Which of 10 crystals of three elements has an effective hole mass of 3.4 mₑ, within 0.1 mₑ? The effective hole mass is calculated for one candidate at a time, with HSE06+D3 in VASP 6.6.1. Earlier calculations give the minimum direct gap for every candidate. These values are listed here.

```
candidate  structure  minimum direct gap (eV)
PbH3F           Pnma                      5.7
InBiSe3          R3m                      1.4
H6C8O           P2_1                      3.7
AuCN            P6mm                      2.9
InBiS3           R3m                      1.9
H4SeC7          Pbca                      3.4
H6SeC8          P2_1                      3.2
In2TeSe        P-3m1                      1.0
H4C8N            P-1                      2.3
YSiTe3         P-31m                      1.7
```

The search relies on earlier results for crystals of three elements. In these, the effective hole mass is mostly larger where the minimum direct gap is larger.

First: In2TeSe. Result: 0.2 mₑ. The result is below the target. H6C8O has a larger minimum direct gap (3.7 eV) and is tried next. It gives 4.0 mₑ. Drawing a straight line through the last two results gives a minimum direct gap of about 3.3 eV. H6SeC8, at 3.2 eV, is the nearest candidate left. Its result is 3.4 mₑ. The target was 3.4 mₑ. This crystal meets it. No further candidates are needed.